**Finding a crystal with a chosen minimum direct gap among crystals of space group Pm**

Which of 12 crystals of space group Pm has a minimum direct gap of 1.08 eV, within 0.10 eV? To find out, the minimum direct gap was calculated for one candidate after another with PBEsol in Quantum ESPRESSO.

The following table shows the volume per atom of each candidate, which was obtained in earlier calculations.

```
candidate      volume per atom (Å³)
Al4SbAs2P                      23.6
Mg2ZnCdSe4                     25.6
ZnCd4HgTe6                     33.3
BaPbC2S2N2Cl2                  21.3
ZnAl2SiN4                      10.4
Zn4TeSe2S                      22.8
HfTi2GeO8                      17.2
Al4Sb2AsP                      25.1
Al2Ga2SbP3                     22.1
Ba2Sc4ZrHfO12                  12.5
Zn3HgSe4                       23.8
ZrTi3O8                        17.5
```

For crystals of space group Pm, earlier results suggest that a larger volume per atom usually goes with a smaller minimum direct gap. This trend helped to decide which candidate to try next. The search started with BaPbC2S2N2Cl2, giving a minimum direct gap of 2.91 eV. The value is above the target, so the next candidate has a larger volume per atom. This is Mg2ZnCdSe4 (25.6 Å³), which gives 1.32 eV. Since the result is too high, I moved to ZnCd4HgTe6, whose volume per atom is larger at 33.3 Å³, and this gives 0.37 eV. The closest result obtained was 1.32 eV, for Mg2ZnCdSe4. According to the trend in the results and the guiding rule, a volume per atom between 25.6 Å³ and 33.3 Å³ would be needed, but no candidate left to try had a value in that range, and so the search was brought to an end at this point.